The aim is to find the biaxial strain in the (001) plane at which the density of Al3GaSbAs2P (Amm2) reaches 3.841 g/cm³, within 0.009 g/cm³. This is determined with PBE calculations in VASP 6.6.1. Runs are available at 0, +1.2, +2.4 and +3.6 % and at no intermediate or further settings.

The run at 0 % is the first and gives 3.858 g/cm³. The result so far is too high. Since stretching a crystal usually lowers its density, the next run used +2.4 %, which gave 3.766 g/cm³. The next setting, +1.2 %, lies between 0 % and +2.4 %, where the results are on either side of the target. It gives 3.811 g/cm³. The results for the neighbouring settings 0 % and +1.2 % enclose 3.841 g/cm³, but both miss it by more than the tolerance. The search therefore finds no suitable setting. The closest value is 3.858 g/cm³ for 0 %, and a straight line between the two results gives about +0.4 %.